### The biaxial strain in the (0001) plane at which LaAlO3 (R-3c) reaches the wanted volume per atom

I looked for the biaxial strain in the (0001) plane at which LaAlO3 (R-3c) has a volume per atom of 10.3 Å³, within 0.1 Å³. The runs used PBEsol in Quantum ESPRESSO. The calculations can only be done at -4.5, -3, -1.5 and 0 %, so those are the values to pick from.

I began with a run at 0 %. It came out at 10.8 Å³.
We are too high at this point. It is known that stretching a crystal usually gives it more volume. That points to -3 %, which gives 10.3 Å³.
This lies within the tolerance of the target. The search took two runs.